## Finding the strain along [010] under uniaxial stress that gives LiSiNO (Pca2_1) the wanted band gap

Calculations with VASP at the PBE level are employed to determine the strain along [010] under uniaxial stress at which the band gap of LiSiNO (Pca2_1) equals 5.44 eV within 0.01 eV. Only the settings -3.6, -2.4, -1.2 and 0 % are accessible to the calculations, which restricts the comparison to these points.

The first run, at 0 %, gives 5.31 eV. A value that is too low at the very end of the range leaves only the settings on one side to be tried, and the search accordingly moved to −1.2 %, where the result was 5.36 eV.

A linear estimate based on the two latest runs gives roughly −3.1 %, and the calculation at the closest available setting, −3.6 %, returns 5.44 eV. As this result falls within the tolerance around the target of 5.44 eV, the search stopped at this point.

Taken together, these calculations are summarized below in the order in which they were made.

| strain (%) | band gap (eV) |
|---|---|
| 0 | 5.31 |
| −1.2 | 5.36 |
| −3.6 | 5.44 |